### Finding a target change in volume per atom within cadmium-doped crystals that contain nitrogen

Goal: a change in volume per atom of 3.32 %, with a tolerance of 0.10 %. Candidates: 12 cadmium-doped crystals that contain nitrogen. Method: SevenNet-0 in SevenNet, one crystal per run.

Earlier calculations give the distance to the site's neighbours of each candidate:

```
candidate     crystal structure                                                              defect  mean distance to neighbours (Å)
YAl2GaN4                  P-42m                                          Cd-doped, cell of 32 atoms                             2.30
AlGaIn2N4                  P3m1                                          Cd-doped, cell of 32 atoms                             2.25
YInN2                      Imm2                                          Cd-doped, cell of 32 atoms                             2.48
Sc3AlN4                    R-3m                                          Cd-doped, cell of 32 atoms                             2.30
AlGa5N6                    P3m1                                          Cd-doped, cell of 48 atoms                             2.17
YSc5N6                    P-3m1                                          Cd-doped, cell of 36 atoms                             2.39
Sc2AlGaIn2N6               Pmm2                                          Cd-doped, cell of 24 atoms                             2.38
AlGaAsN                    P3m1  Cd-doped, −1% biaxial strain in the (0001) plane, cell of 36 atoms                             2.32
Cu3Ag3N2                  P-4m2                                          Cd-doped, cell of 32 atoms                             2.27
Cu8AgN3                    Cmmm                                          Cd-doped, cell of 24 atoms                             2.70
Si3N4                      P31c                                          Cd-doped, cell of 28 atoms                             2.13
ScAlIn2N4                  P2/m   Cd-doped, −1% biaxial strain in the (001) plane, cell of 32 atoms                             2.35
```

For cadmium-doped crystals that contain nitrogen, a larger distance to the site's neighbours has mostly come with a smaller change in volume per atom in earlier results, and the choice uses this.

1. First up: Cd-doped Si3N4. Result: 5.23 %.
2. Above target, so Cd-doped YAl2GaN4 is chosen for its larger distance to the site's neighbours of 2.30 Å. It yields 2.43 %.
3. A straight line through the last two results puts the target at a distance to the site's neighbours of about 2.25 Å. Closest among those left is Cd-doped AlGaIn2N4 (2.25 Å), which gives 3.29 %.

With this result, the crystal sought is identified.